Calculations with PBEsol in VASP 6.6.1 were used to find, among 16 crystals that contain magnesium, one whose effective electron mass is 0.26 mₑ, within 0.02 mₑ. One candidate was calculated at a time. From earlier calculations, the following values of minimum direct gap are available for the candidates:

```
candidate    structure  minimum direct gap (eV)
Mg3CdTe2Se2         Pm                     1.14
Mg2BrCl3         P-6m2                     2.86
Na2Mg2SbP         P4mm                     0.82
MgAl2SnO6          R32                     1.57
MgZn2Cd3Te6       P3m1                     0.83
SrMgO2            Pnma                     3.02
Mg3SeS2          I-4m2                     2.87
KMgHBr2           Pmmm                     4.26
MgS               P3m1                     3.32
BaMgAg2P2O8      P-3m1                     2.94
LaYMgO4           I4mm                     2.80
Mg2ScAl3O8        R-3m                     4.47
Mg3AlGaO6          R3m                     3.04
MgZnSi2N4           Pc                     4.03
Mg7HgTe8            Pm                     1.34
MgCrO4        I4_1/amd                     1.97
```

In the search, use was made of earlier results for crystals that contain magnesium, which show that a larger effective electron mass is mostly found together with a larger minimum direct gap.

For Mg2ScAl3O8, the first candidate, the effective electron mass came out as 0.44 mₑ.

To bring the result down, MgZnSi2N4 was taken next, as its minimum direct gap of 4.03 eV is smaller. It gave 0.35 mₑ.

The last two results, joined by a straight line, reach the target at a minimum direct gap of about 3.59 eV. The candidate nearest to this, MgS (3.32 eV), gave 0.25 mₑ.

This crystal is therefore the one that was looked for, and the search was ended there.